Here I look among 10 crystals that contain aluminium for one with a minimum direct gap of 4.85 eV within 0.20 eV, calculating each candidate in turn with G0W0@PBEsol in VASP. The geometries come from a prior relaxation with PBE.

For every candidate the mean atomic mass is known beforehand:

```
candidate	mean atomic mass (u)
Al4As3P (Amm2)	45.46
Al3InN4 (P-6m2)	31.47
AlInO3 (R3c)	37.96
GaAl3N4 (Pm)	25.84
InAlN2 (P3m1)	42.45
Al5GaN6 (P31m)	24.06
AlIn2N3 (P-3m1)	49.77
Al2In2SbAs2P (Pm)	73.27
AlIn3N4 (P3m1)	53.43
TaAlO4 (Cmmm)	45.32
```

Earlier results for crystals that contain aluminium show that those with a higher mean atomic mass mostly have a smaller minimum direct gap. I use this to choose the next candidate. The first candidate is InAlN2. Its minimum direct gap is 1.78 eV. To bring the value up I need a lower mean atomic mass, so I calculate Al5GaN6 (24.06 u) and find 5.14 eV. The straight line through the last two results crosses the target at a mean atomic mass of about 25.65 u. I therefore calculate GaAl3N4 (25.84 u), which gives 4.82 eV. This crystal meets the requirement, and the search ends.